Among 9 crystals that contain antimony, a crystal with a mean nearest-neighbour distance of 2.68 Å, within 0.02 Å, is sought. Each mean nearest-neighbour distance comes from an r2SCAN calculation in GPAW 26.7.0, done one candidate after another.

Each candidate's mean atomic mass is known beforehand and shown in the table below.

| candidate | structure | mean atomic mass (u) |
|---|---|---|
| K2AuSbCl6 | Fm-3m | 60.96 |
| BaSb | P-6m2 | 129.55 |
| Sb3As | R-3m | 110.05 |
| Al3GaSbAs3 | Amm2 | 62.15 |
| Li2BiSbS4 | Pmma | 59.11 |
| RbK2SbCl6 | Fm-3m | 49.81 |
| TlSbSe2 | R-3m | 121.02 |
| Ti3Sb | Pm-3n | 66.34 |
| Al6SbAs4P | C222 | 51.19 |

Guiding the choice here is a trend from earlier results for crystals that contain antimony, in which a higher mean atomic mass mostly comes with a larger mean nearest-neighbour distance.

First, TlSbSe2 is calculated, giving 2.99 Å.

Al3GaSbAs3 follows, as its mean atomic mass of 62.15 u is lower and the last result was too high. The result is 2.49 Å.

Since the result is too low, Ti3Sb is chosen for its higher mean atomic mass (66.34 u). It gives 2.68 Å.

This is within the tolerance of the target, so this crystal is the one sought.